Finding the thickness of a film with (11-20) faces at which MgZnO2 (R3m) reaches a target mean nearest-neighbour distance

This section determines which thickness of a film with (11-20) faces brings the mean nearest-neighbour distance of MgZnO2 (R3m) to 1.926 Å within 0.002 Å, using SevenNet-0 in SevenNet. Calculations are available only at 4.9, 6.5, 8.2 and 9.8 Å.

A first calculation at 8.2 Å yields 1.941 Å. A value above the target after one run leaves the direction open, so the next run is placed at 9.8 Å. The result is 1.949 Å.

Since the step took the result further from the target, the next run goes the opposite way, to 4.9 Å. The result is 1.909 Å. With the target bracketed by 4.9 Å and 8.2 Å, the next calculation uses 6.5 Å, yielding 1.926 Å. This satisfies the tolerance around the target 1.926 Å, and the search concludes after four runs.

The following table summarises every run discussed above, listed in the order of execution.

| thickness (Å) | mean nearest-neighbour distance (Å) |
|---|---|
| 8.2 | 1.941 |
| 9.8 | 1.949 |
| 4.9 | 1.909 |
| 6.5 | 1.926 |